Selecting crystals of space group Pmmm that contain sulfur by their formation energy

Calculations with PBE in Quantum ESPRESSO were used to find which of 12 crystals of space group Pmmm that contain sulfur has a formation energy of -0.41 eV/atom, within 0.05 eV/atom. We calculated one candidate at a time.

The table below gives the known mean atomic mass for each candidate.

| candidate | mean atomic mass (u) |
|---|---|
| NiPt3S4 | 97 |
| Zr3HfS8 | 59 |
| PdPtS2 | 91 |
| RbHf2AlSO5 | 58 |
| W3SO12 | 48 |
| SrCoSO | 49 |
| SrNiSO | 49 |
| SrFeSO | 48 |
| MgZnCd2S4 | 55 |
| SrCuSO | 50 |
| CuPbSO | 80 |
| CaCuSO | 38 |

For crystals of space group Pmmm that contain sulfur, earlier results indicate that the formation energy is mostly higher where the mean atomic mass is higher. The choice of candidates follows this trend.

For the first candidate, Zr3HfS8, the formation energy came out as -1.28 eV/atom. Since the value was below the target, we chose a crystal with a higher mean atomic mass. The choice was PdPtS2, at 91 u, which gave -0.40 eV/atom. It is therefore the crystal that was looked for. The search required two runs.